Candidates from films that contain tin with a target surface energy

Candidates: 12 films that contain tin. Target: a surface energy of 0.529 J/m², within 0.030 J/m². Method r2SCAN, code VASP, one candidate per run.

Previously calculated mean nearest-neighbour distance for each candidate:

| candidate | crystal structure | film | mean nearest-neighbour distance (Å) |
|---|---|---|---|
| KSn2AsBr2(11-20) | P-6m2 | 8.3 Å | 2.93 |
| ZnSnAs2(110) | I-42d | 10.3 Å | 2.49 |
| Ge2SnN4(010) | P2_1/m | 6.4 Å | 1.82 |
| Cu2PdSn(010) | P2_1/m | 8.8 Å | 2.63 |
| Rb2SnBr6(111) | Fm-3m | 12.3 Å | 2.86 |
| LiCdPtSn(110) | F-43m | 6.9 Å | 2.79 |
| CdSnP2(110) | I-42d | 8.3 Å | 2.50 |
| PdSn4(110) | Ccce | 11.2 Å | 2.72 |
| CdSn2As2(11-20) | R-3m | 6.1 Å | 2.69 |
| WSn2(0001) | P6_222 | 15.0 Å | 2.79 |
| Sn4PbTe4Se(100) | I4/mmm | 6.6 Å | 2.95 |
| ZnSnSb2(110) | I-42d | 6.7 Å | 2.68 |

In earlier results for films that contain tin, the surface energy is mostly lower when the mean nearest-neighbour distance is larger. This is used to choose the next candidate.

Run 1 is KSn2AsBr2(11-20). Its surface energy is 0.221 J/m². This is too low, so the next candidate has a smaller mean nearest-neighbour distance: PdSn4(110), with 2.72 Å. It gives 0.547 J/m². It matches the target of 0.529 J/m². Search complete after two runs.